Finding the share of Mg replaced by Be that gives MgTe (wurtzite) its target maximum gap near the Fermi level

At which share of Mg replaced by Be does the maximum gap near the Fermi level of MgTe (wurtzite) hit 3.224 eV, within 0.030 eV? We find out by running HSE06 calculations in VASP. We can run the calculations at 0, 4.17, 6.25 and 12.5 % and at no other settings.

At 0 %, the first result is 3.306 eV. Run one was already at the end of the range, and the value was too high. That leaves one direction to go, so the next run used 4.17 %. Result: 3.304 eV.

The last step went the right way but not far enough, so we go further, to 6.25 %. It gives 3.300 eV. The step helped but did not reach the target, so the next run goes further, to 12.5 %. It comes out at 3.146 eV. Between 6.25 % and 12.5 % the result crosses 3.224 eV, but there is no setting in between, and neither end is close enough. We report 6.25 %, which gives 3.300 eV. A linear estimate places the target near 9.3 %.

To keep things easy to follow, all runs so far are collected below in the order they were done.

<table>
<tr><th>share replaced (%)</th><th>max. gap near the Fermi level (eV)</th></tr>
<tr><td>0</td><td>3.306</td></tr>
<tr><td>4.17</td><td>3.304</td></tr>
<tr><td>6.25</td><td>3.300</td></tr>
<tr><td>12.5</td><td>3.146</td></tr>
</table>